We seek the share of La replaced by Pb at which the volume per atom of LaS (rock salt) equals 24.707 Å³ to within 0.050 Å³. The calculations use PET-OMAD-S as implemented in UPET. Runs are limited to 0, 25, 50, 75 and 100 %, and no intermediate settings are available.

A first calculation is made at 50 % and gives 25.123 Å³.

This is too high, and a single run does not show which way to go, so a second run is made at 75 %. It gives 25.686 Å³.

A straight line through the last two runs reaches the target at about 32 %. The nearest available setting is 25 %, which gives 24.851 Å³.

Moving further in the same direction, to 0 %, is the next step, since the last one was right but insufficient. It gives 24.695 Å³.

With this, the target of 24.707 Å³ is met within the tolerance, and the search stops here.